The question is which share of Sn replaced by Si brings the density of GeSn (Fmmm) to 6.7 g/cm³, within 0.1 g/cm³. Calculations with MACE-MPA-0 in MACE 0.3.16 answer it. Runs are available only at 0, 25, 50, 75 and 100 %.

The first run, at 25 %, gives 6.3 g/cm³.

Below target, direction not yet known. A second run at 0 % yields 6.7 g/cm³.

This meets the target of 6.7 g/cm³ within tolerance, so no further runs are needed.